The question here concerns NbAl3 (I4/mmm): what strain along [001] under uniaxial stress brings its minimum optical phonon frequency to 171 cm⁻¹, give or take 1 cm⁻¹? Calculations with PBEsol, carried out in SIESTA, provide the answer. For this question we are restricted to runs at 0, +1.2, +2.4 and +3.6 %.

A first calculation at 0 % returns 173 cm⁻¹.

An extreme setting was used for the first run, and the value it produced is too high. This leaves settings on one side only, and the natural next step is +2.4 %. That run gives 161 cm⁻¹.

The results at 0 % and +2.4 % fall on either side of the target. A run at +1.2 %, in between, yields 167 cm⁻¹.

No available setting reaches the target. The two neighbouring settings 0 % and +1.2 % bracket 171 cm⁻¹, yet both results miss it by more than the tolerance. Of these, 0 % comes closest with 173 cm⁻¹, and a linear interpolation places the target at about +0.4 %.